The biaxial strain in the (0001) plane at which Mo2TeSeS2 (P3m1) reaches the wanted density

I looked for the biaxial strain in the (0001) plane at which Mo2TeSeS2 (P3m1) has a density of 6.46 g/cm³, within 0.02 g/cm³. The runs used rev-vdW-DF2 in VASP 6.6.1. Keep in mind that the settings are limited to -3, -2, -1 and 0 %.

I began with a run at 0 %. It came out at 6.37 g/cm³. The value is too low. From physics, stretching a crystal usually lowers its density. So the next run uses −1 %. The result is 6.47 g/cm³. This lies within the tolerance of the target. The search took two runs. Between the runs, an interpolation puts exactly 6.46 g/cm³ near −0.90 %.